# On the biaxial strain in the (100) plane required for a target density in GeSe (Pnma)

Calculations with rVV10 in the unnamed code serve to establish the biaxial strain in the (100) plane at which GeSe (Pnma) attains a density of 4.963 g/cm³, within 0.020 g/cm³. The available runs are restricted to the settings -2, -1, 0, +1 and +2 %.

At -1 %, the first run yields 5.103 g/cm³. It is known that stretching a crystal usually lowers its density. With the present value too high, the appropriate next setting is +1 %, and it gives 4.952 g/cm³. With this result the target of 4.963 g/cm³ is met within the tolerance, and the search ends. An interpolation between the runs gives about +0.85 % for exactly 4.963 g/cm³.